Our question is this: which biaxial strain in the (0001) plane brings the band gap of GaCuO2 (R-3m) to 0.847 eV, to within 0.006 eV? To find out, we run calculations with PBEsol in VASP 6.6.1. We can only run the calculations at the following settings: -1, 0, +1 and +2 %. Values in between are not available.

At 0 %, the first calculation gives 0.930 eV. Since the value is too high and we do not yet know which way to go, we add a run at +2 %, which gives 0.848 eV. Good, that lies within the tolerance of the target value. The search ends here.